# Setting the volume per atom of FeNi2Pt (R-3m) through adjustment of the strain along [0001] under uniaxial stress

This section determines, by PBEsol calculations in VASP, the strain along [0001] under uniaxial stress that brings the volume per atom of FeNi2Pt (R-3m) to 12.114 Å³ with a tolerance of 0.006 Å³. Only the settings -1, -0.5, 0, +0.5 and +1 % are available for these runs.

A first calculation at -0.5 % returns 12.055 Å³.

It is known that stretching a crystal usually gives it more volume. With the present value too low, the search therefore moves to +0.5 %, which returns 12.111 Å³.

The target is reached to within tolerance, and the search ends.